A crystal with the wanted effective hole mass among crystals that contain bromine

Goal: among 8 crystals that contain bromine, find one with an effective hole mass of 1.809 mₑ (tolerance 0.030 mₑ). Each candidate is calculated separately in the unnamed code at the r2SCAN+D3(BJ)-ATM level. Listed here: band gap for every candidate, taken from earlier calculations.

| candidate | band gap (eV) |
|---|---|
| K2BrClO6 (R3m) | 4.78 |
| TiPBr (P3m1) | 1.42 |
| C5Br4 (P2_1/c) | 2.09 |
| KBrO3 (R3m) | 4.12 |
| Cd2Bi2BrClO4 (Pm) | 3.29 |
| Ti3Br4Cl2F6 (C2/m) | 0.96 |
| Ti3Br5ClF6 (C2) | 0.86 |
| CuH12C4Br2N20 (P4nc) | 1.25 |

Earlier results for crystals that contain bromine show that those with a larger band gap mostly have a larger effective hole mass. This guides the choice.

First candidate: Ti3Br4Cl2F6, with an effective hole mass of 1.518 mₑ.

To bring the value up, C5Br4 is chosen (band gap 2.09 eV, larger). Result: 1.824 mₑ.

That matches. Search done after two runs.